We look for the strain along [0001] under uniaxial stress at which ReSnSeS3 (P3m1) has a density of 6.422 g/cm³. A difference of 0.009 g/cm³ is allowed. The runs use PBE+D3(BJ) in VASP. Only a fixed set of settings can be used. These are -1.2, 0, +1.2 and +2.4 %.

Our first calculation is at 0 %. It yields 6.551 g/cm³. The last run gives a value that is too high. The next setting follows from the fact that stretching a crystal usually lowers its density. It is +1.2 %, and it gives 6.482 g/cm³. A linear estimate puts the target at about +2.2 %. We choose the nearest setting, +2.4 %. The run gives 6.422 g/cm³. It is within the tolerance. So three runs were enough to reach the target.